### Screening crystals of space group Pm-3m that contain oxygen by shear modulus

The question was which of 14 crystals of space group Pm-3m that contain oxygen has a shear modulus of 40 GPa, to within 3 GPa. I calculated the shear modulus for one candidate at a time with MACE-MPA-0 in MACE. From earlier calculations, the formation energy of each candidate is as follows:

| candidate | formation energy (eV/atom) |
|---|---|
| Ba3GeO | -1.3004 |
| Ag3IO | -0.1708 |
| Ba3SnO | -1.4485 |
| Ba3PbO | -1.4040 |
| CeZr3O8 | -3.4794 |
| Sc3GaO | -1.5751 |
| Ba4Se3O | -2.0012 |
| Sc4O | -1.1702 |
| Yb3SnO | -1.8444 |
| Sr3GaO | -1.2753 |
| NbO | -2.0785 |
| Ca3SnO | -1.6908 |
| Ca3SiO | -1.5334 |
| Mg3ZnO4 | -2.4907 |

Among crystals of space group Pm-3m that contain oxygen, a higher formation energy usually goes with a lower shear modulus, at least in earlier results. That steered which candidates I picked.

Ba3GeO was calculated first and gave a shear modulus of 22 GPa. Too low, so I moved to a crystal with a lower formation energy, namely Ca3SnO (-1.6908 eV/atom), which gave 44 GPa. Drawing a straight line through the two latest results gives about -1.6198 eV/atom for the formation energy. Sc3GaO, at -1.5751 eV/atom, is the nearest of the remaining crystals, and its result was 64 GPa. The result for Sc3GaO moved away from the target, against the rule of thumb, so the formation energy is clearly not all that counts. Since the result is above the target, I picked Ba3PbO, whose formation energy is higher, at -1.4040 eV/atom. It came out at 20 GPa. That is too low, so the next candidate had a lower formation energy: Ca3SiO, at -1.5334 eV/atom. It gave 40 GPa. This crystal fits the target, so no further candidates needed checking.